# Memo: maximum zone-centre phonon frequency without LO shift requirement and candidate selection among crystals of three elements

Target: a maximum zone-centre phonon frequency without LO shift of 123 cm⁻¹, within 20 cm⁻¹, among 14 crystals of three elements. Each candidate is calculated in turn with PBE in VASP. For each candidate, the mean nearest-neighbour distance is already known from earlier calculations:

| candidate | mean nearest-neighbour distance (Å) |
|---|---|
| InCu7O4 (C2/m) | 1.91 |
| TiSnO4 (Cmmm) | 2.00 |
| YInO3 (R32) | 2.20 |
| TiZn2Ni (Heusler) | 2.60 |
| TiTaMo2 (Heusler) | 2.77 |
| ZnCd4O5 (I4/mmm) | 2.26 |
| KScO2 (R-3m) | 2.31 |
| SiGe2Sn (P-4m2) | 2.51 |
| TiNb2N3 (I4/mmm) | 2.15 |
| CoNiB2 (Amm2) | 1.94 |
| Ba4TeSe3 (Pm-3m) | 3.39 |
| TiAgPd2 (Pmmn) | 2.79 |
| GaCuSi (half-Heusler) | 2.52 |
| SiGeO4 (Pmn2_1) | 1.83 |

Earlier results for crystals of three elements show that those with a larger mean nearest-neighbour distance mostly have a lower maximum zone-centre phonon frequency without LO shift. This guides the choice of candidates.

1. YInO3 was calculated first and gives 562 cm⁻¹.
2. The value is above target. A larger mean nearest-neighbour distance should help, so TiAgPd2 (mean nearest-neighbour distance 2.79 Å) was run next and gives 216 cm⁻¹.
3. That is too high, so a crystal with a larger mean nearest-neighbour distance is next: Ba4TeSe3, with a mean nearest-neighbour distance of 3.39 Å. It gives 126 cm⁻¹.

This is the crystal the search was looking for, so it ends here.